Among 12 films that contain indium, one with a density of states near the Fermi level of 0.140 states/eV per atom is sought. The tolerance is 0.030 states/eV per atom. Candidates are calculated one after another with PBEsol in Quantum ESPRESSO 7.5.

The mean nearest-neighbour distance of each candidate is known from earlier calculations. The table lists these values.

```
candidate,crystal structure,film,mean nearest-neighbour distance (Å)
Al4In2Cu3(110),–,"12 Å, In at the surface",2.48
LiIn(110),–,"10 Å, Li at the surface",2.79
InCd(110),P4/nmm,8.9 Å,3.12
Li3In2(10-11),R-3m,11.7 Å,2.85
InNi(10-10),P6/mmm,7.5 Å,2.56
InAg2(0001),–,"8 Å, Ag at the surface",2.83
InHg2(100),I4/mmm,5.5 Å,3.12
Ga3In2N5(110),–,"8 Å, In at the surface",2.08
In4Au(100),C2/m,6.1 Å,2.82
LaInPt(10-10),P-62m,13.2 Å,2.87
TiIn(110),P4/mmm,6.3 Å,2.90
InN(001),rock salt,7.0 Å,2.30
```

Within films that contain indium, the density of states near the Fermi level is mostly higher where the mean nearest-neighbour distance is larger. This rule from earlier results directs the search.

The first candidate is In4Au(100). Its density of states near the Fermi level comes out as 0.477 states/eV per atom.

Too high a value calls for a smaller mean nearest-neighbour distance. The next candidate is Al4In2Cu3(110), at 2.48 Å. The result is 0.336 states/eV per atom.

The result is too high. So the search turns to a smaller mean nearest-neighbour distance. The choice is InN(001), at 2.30 Å. Its result is 0.128 states/eV per atom.

The target of 0.140 states/eV per atom is reached within the tolerance. This crystal is the answer, found after three runs.